To identify which of 12 crystals of space group P3m1 that contain phosphorus has a maximum zone-centre phonon frequency without LO shift of 421 cm⁻¹ within 10 cm⁻¹, we calculate the candidates one at a time with PET-OMAD-S in UPET.

For each candidate, the bulk modulus is known from earlier calculations and appears in the table below.

```json
[
  {"candidate": "In3AsPN", "bulk modulus (GPa)": 72},
  {"candidate": "Al6SbAs2P3", "bulk modulus (GPa)": 71},
  {"candidate": "Ga3SbP2", "bulk modulus (GPa)": 66},
  {"candidate": "In3SbPN", "bulk modulus (GPa)": 63},
  {"candidate": "Al3In3P2N4", "bulk modulus (GPa)": 115},
  {"candidate": "Al2InSbP2", "bulk modulus (GPa)": 64},
  {"candidate": "Mg2CuAsP", "bulk modulus (GPa)": 66},
  {"candidate": "Ga6AsPN4", "bulk modulus (GPa)": 121},
  {"candidate": "In6PN5", "bulk modulus (GPa)": 113},
  {"candidate": "In4B2Sb3P3", "bulk modulus (GPa)": 65},
  {"candidate": "Al3Ga5As5P3", "bulk modulus (GPa)": 69},
  {"candidate": "In6As5P", "bulk modulus (GPa)": 55}
]
```

For crystals of space group P3m1 that contain phosphorus, earlier results link a higher bulk modulus to a higher maximum zone-centre phonon frequency without LO shift in most cases, which directs the search.

1. The search begins with Al6SbAs2P3, which yields 440 cm⁻¹.
2. Being above the target, this points to a crystal with a lower bulk modulus, and Ga3SbP2, at 66 GPa, yields 353 cm⁻¹.
3. A linear estimate from the last two points suggests a bulk modulus near 70 GPa. The closest remaining candidate is Al3Ga5As5P3, at 69 GPa, giving 426 cm⁻¹.

This crystal is the one sought, and the search ends.